Tuning the volume per atom of W4Mo (C2/m) through the biaxial strain in the (100) plane

Question: at which biaxial strain in the (100) plane does the volume per atom of W4Mo (C2/m) reach 15.813 Å³, within 0.020 Å³? Calculations with PBEsol in VASP 6.6.1 answer it. Calculations can be done at 0, +0.8, +1.6 and +2.4 % and at no other settings.

A first run at 0 % yields 15.653 Å³.

The current result is too low. This points to +0.8 %, because stretching a crystal usually gives it more volume, and the run at +0.8 % gives 15.800 Å³. The target, 15.813 Å³, is reached within tolerance, so the search ends here after two runs.